Our target is a minimum direct gap of 2.04 eV, with a tolerance of 0.06 eV, somewhere among 11 crystals that contain sulfur. We calculate the candidates one by one with r2SCAN in GPAW. Earlier calculations have already provided the formation energy of these candidates. They are listed here.

```
candidate	structure	formation energy (eV/atom)
InCuSeS	Pmm2	-0.603
MgZnCd2S4	Cm	-1.059
Zn3Cd3Te4S2	Pm	-0.616
Zn2Pb2Se3S	Pm	-0.688
Cd5SeS4	Imm2	-0.804
ZnPbS2	P-4m2	-0.621
MgCd5Se3S3	P3m1	-0.912
Ag3SBr	R3	-0.283
HgPb3Se2S2	Cm	-0.458
ZnPb3Se2S2	Cm	-0.599
InSnPS6	R3	-0.319
```

Earlier results for crystals that contain sulfur show that those with a higher formation energy mostly have a smaller minimum direct gap. This guides which candidate to try next. The first candidate is InCuSeS, and its minimum direct gap comes out as 0.22 eV. Too low, so we choose a lower formation energy. The next candidate is MgZnCd2S4 (−1.059 eV/atom), which gives 2.14 eV. Fitting a straight line to the last two results places the target at a formation energy of about −1.035 eV/atom. MgCd5Se3S3, at −0.912 eV/atom, is the closest of those left, and its result is 1.37 eV. The search ends here without a match. Judging from the results so far and the rule that guided the search, the crystal we want should have a formation energy between −1.059 eV/atom and −0.912 eV/atom, but none of the untried candidates falls in that range. The closest result was that of MgZnCd2S4, at 2.14 eV.